Target mean nearest-neighbour distance for Au (fcc) and the thickness of a film with (111) faces that yields it

This entry searches for the thickness of a film with (111) faces at which Au (fcc) has a mean nearest-neighbour distance of 2.8121 Å, within 0.0030 Å. All runs use EAM in LAMMPS 22 Jul 2025. Runs are available only at 7.1, 11.8, 16.5 and 21.2 Å.

The first run is at 21.2 Å. It gives 2.8277 Å. Since the first value was too high and came from an end setting, the search can only move one way. It moves to 16.5 Å, which gives 2.8132 Å. That is close enough to 2.8121 Å. Search done after two runs.